# Tuning the band gap of ZnO (wurtzite) through the isotropic strain

The task was to set the isotropic strain so that ZnO (wurtzite) had a band gap of 1.46 eV, within 0.02 eV. Calculations with r2SCAN in the unnamed code answered it. Runs were possible only at -4.77, -2.94, -1.16, -1.02, -0.75, -0.28, 0, +0.15, +1.2 and +5.34 %.

The first run was at −1.16 %. It gave 1.29 eV.
The value lay below the target. One run could not tell us which way to move. At −0.75 %, we got 1.27 eV.
From the last two runs, a straight line gave about −4.64 %. We took −4.77 %, the closest available. It gave 1.45 eV.
That fell within the tolerance. No further run was needed.